The question: which of 13 crystals that contain bismuth has a minimum direct gap of 2.1 eV, within 0.1 eV? The minimum direct gap is calculated with HSE06@PBE in GPAW 26.7.0, one candidate at a time. These calculations use structures that were relaxed with PBEsol. We already know the mean atomic mass of every candidate. It is listed below:

| candidate | mean atomic mass (u) |
|---|---|
| K2TlBiCl6 (Fm-3m) | 70.43 |
| AlBiO3 (R3m) | 56.79 |
| NaBiSeS (R3m) | 85.75 |
| K4Ag2BiAs (Amm2) | 82.00 |
| GaBiO3 (R3c) | 65.34 |
| PbBiClO2 (Cmcm) | 96.73 |
| Ba2TaBiO6 (Fm-3m) | 76.06 |
| NbBiO4 (Cmmm) | 60.98 |
| K4CdBi2 (R-3m) | 98.11 |
| BiSbSe3 (Cc) | 113.53 |
| LaAl2BiO6 (P4_2/mcm) | 49.78 |
| AuBiTe2O8 (P2) | 65.76 |
| CsBiS2 (R-3m) | 101.50 |

For crystals that contain bismuth, mean atomic mass and minimum direct gap tend to move in opposite directions. A higher mean atomic mass mostly means a smaller minimum direct gap. This trend steers the search.

The search begins with K4CdBi2, which gives 0.9 eV.

Too low. The next choice is Ba2TaBiO6, whose mean atomic mass is lower, at 76.06 u. Its result is 3.8 eV.

Linear estimate from the last two results: mean atomic mass about 88.99 u. Closest remaining candidate NaBiSeS (85.75 u) gives 2.1 eV.

This crystal is the one sought. The search took three runs.